## Search for a specified longitudinal speed of sound in crystals of space group P2/m

The aim is to find, among 11 crystals of space group P2/m, one whose longitudinal speed of sound equals 3.96 km/s within 0.20 km/s. Candidates are calculated one at a time with PBEsol, using Quantum ESPRESSO. For each candidate, the mean atomic mass is available in advance, as listed below.

| candidate | mean atomic mass (u) |
|---|---|
| MgAlSe2I | 67.2 |
| SrCaBrN | 55.4 |
| BaCaMg4As4 | 57.4 |
| Y2ScAlN4 | 38.2 |
| Al2CuAg | 56.3 |
| Y2ScInN4 | 49.2 |
| GaInAg2O4 | 58.0 |
| SiGe2SnO8 | 35.0 |
| Sc2AlInN4 | 36.0 |
| YSc2AlN4 | 32.7 |
| Al2CuAu | 78.6 |

For crystals of space group P2/m, earlier results indicate that the longitudinal speed of sound is mostly lower where the mean atomic mass is higher. This trend guides the search.

We start with YSc2AlN4, which gives 8.98 km/s. This is above the target, so a crystal with a higher mean atomic mass is next: MgAlSe2I, with 67.2 u. It gives 3.70 km/s. The value is too low. We therefore turn to GaInAg2O4, whose mean atomic mass is lower at 58.0 u, and obtain 5.10 km/s. The results indicate that the wanted crystal should have a mean atomic mass between 58.0 u and 67.2 u, in line with the rule used to select candidates. None of the candidates not yet computed lies in this range. The closest value obtained was 3.70 km/s, for MgAlSe2I, with 3.96 km/s as the target. The search comprised three runs in total.